Finding the biaxial strain in the (0001) plane that gives Si13Ge (R3m) a target volume per atom

Using PBE as run in VASP, calculations are performed for Si13Ge (R3m) at several values of the biaxial strain in the (0001) plane until its volume per atom lies within 0.07 Å³ of 19.99 Å³. It should be kept in mind that the runs are restricted to the settings -2, -1, 0, +1 and +2 %.

The initial run is made at 0 % and gives 20.64 Å³.

Stretching a crystal usually gives it more volume, as is known from physics. With the current value too high, this fixes the side on which the next setting lies, and −2 % was therefore run. Its result was 20.00 Å³.

The value now agrees with the target of 19.99 Å³ within the tolerance, and the search is complete after two runs.